Candidates: 12 crystals that contain gold. Target density 6.35 g/cm³ ± 0.50 g/cm³. One calculation per candidate, PBE, VASP 6.6.1.

Mean atomic mass of each candidate, already known:

| candidate | structure | mean atomic mass (u) |
|---|---|---|
| Au2S3 | P6/mmm | 98 |
| CaAuRu2 | Cmcm | 110 |
| Au2Os | P6/mmm | 195 |
| HfAu2 | I4/mmm | 191 |
| Au2Sb | Pn-3m | 172 |
| AuSbAs4 | P6/mmm | 103 |
| GdAu2H | P4/mmm | 138 |
| Lu3Au | Im-3m | 180 |
| TaAuSb4 | F-43m | 144 |
| Ag2Au | cubic Laves | 138 |
| LuAuC6 | Pm-3m | 56 |
| HoAuF4 | Cmmm | 73 |

For crystals that contain gold, earlier results give a trend: where the mean atomic mass is higher, the density is mostly higher. The choice of candidates follows this. The first candidate, TaAuSb4, gives 9.39 g/cm³. Too high, so the search moves to a lower mean atomic mass. CaAuRu2, with 110 u, gives 9.48 g/cm³. Away from the target with CaAuRu2, contrary to what mean atomic mass suggested. Continuing the search. Since the value is too high, HoAuF4 is calculated next, its mean atomic mass (73 u) being lower. The result is 6.37 g/cm³. That meets the target of 6.35 g/cm³, so this crystal is the one looked for. Stopped after three runs.